Aim: to find the biaxial strain in the (001) plane at which the volume per atom of Hf3CrC2N2 (P4mm) reaches 11.57 Å³, within 0.02 Å³. Method: PET-OMat-S calculations in UPET. Only the settings -1, -0.5, 0, +0.5 and +1 % are available for the calculations.

Starting at 0 %, the calculation yields 11.61 Å³.

The current result is too high. It is known that stretching a crystal usually gives it more volume, so the search moves to -0.5 %, where the value is 11.52 Å³.

At this point the search stops without success. The results for the adjacent settings -0.5 % and 0 % lie on either side of the target of 11.57 Å³, but neither is within the tolerance. Setting 0 % is the closer, with 11.61 Å³. Drawing a straight line between the two results gives about -0.22 % for the target.